This entry seeks, among 10 crystals of space group P2/m, one with a mean nearest-neighbour distance of 2.612 Å, within 0.005 Å. The mean nearest-neighbour distance is calculated for one candidate at a time with r2SCAN+D3(BJ)-ATM in the unnamed code.

Known values of mean atomic mass for all candidates are listed below.

```json
[
  {"candidate": "TaAsBr8", "mean atomic mass (u)": 89.51},
  {"candidate": "ZrPtS4", "mean atomic mass (u)": 69.09},
  {"candidate": "TaBiBr8", "mean atomic mass (u)": 102.92},
  {"candidate": "TaSnS4", "mean atomic mass (u)": 71.32},
  {"candidate": "TaSbBr8", "mean atomic mass (u)": 94.19},
  {"candidate": "ZrPtSe2S2", "mean atomic mass (u)": 84.73},
  {"candidate": "TaPBr8", "mean atomic mass (u)": 85.12},
  {"candidate": "HfTaSe4", "mean atomic mass (u)": 112.55},
  {"candidate": "HfSi3O8", "mean atomic mass (u)": 32.56},
  {"candidate": "HfPtSe2S2", "mean atomic mass (u)": 99.27}
]
```

Among crystals of space group P2/m, a higher mean atomic mass has mostly gone with a larger mean nearest-neighbour distance in earlier results, and the search uses this to choose.

The first candidate is TaPBr8, with a mean nearest-neighbour distance of 2.482 Å. The value is below the target. A candidate with a higher mean atomic mass, HfPtSe2S2 at 99.27 u, gives 2.483 Å. Since the result falls short of the target, HfTaSe4 follows, its mean atomic mass being higher at 112.55 u. The result is 2.612 Å. Here the crystal that was looked for is found, and no further candidates are needed.